Which of 10 crystals that contain zirconium reaches a maximum zone-centre phonon frequency without LO shift of 256.72 cm⁻¹, to within 30.00 cm⁻¹? Candidates are calculated in turn with PET-MAD-S 1.6 in UPET.

For each candidate, the volume per atom is known from earlier calculations and appears in the following table.

| candidate | volume per atom (Å³) |
|---|---|
| MgZr3 (I4/mmm) | 22.8 |
| ZrWC2 (Pmm2) | 11.9 |
| YZrHCl (R3m) | 19.5 |
| Zr2HfN3 (P-3m1) | 12.0 |
| MgZr (WC type) | 22.5 |
| ZrHf3N4 (R-3m) | 11.8 |
| ZrTi3Si4Ge4 (C2) | 15.6 |
| ZrRu3N4 (C2/m) | 10.2 |
| Zr3Si3N8 (R3) | 11.7 |
| Zr2TaC2N (I4/mmm) | 12.2 |

The choice is guided by earlier results for crystals that contain zirconium: in these, a larger volume per atom mostly comes with a lower maximum zone-centre phonon frequency without LO shift.

Calculation starts with YZrHCl, whose maximum zone-centre phonon frequency without LO shift comes out at 1095.59 cm⁻¹.

This is too high, so a crystal with a larger volume per atom is next: MgZr3, with 22.8 Å³. It gives 244.65 cm⁻¹.

The search therefore ends here, with this crystal as the one sought.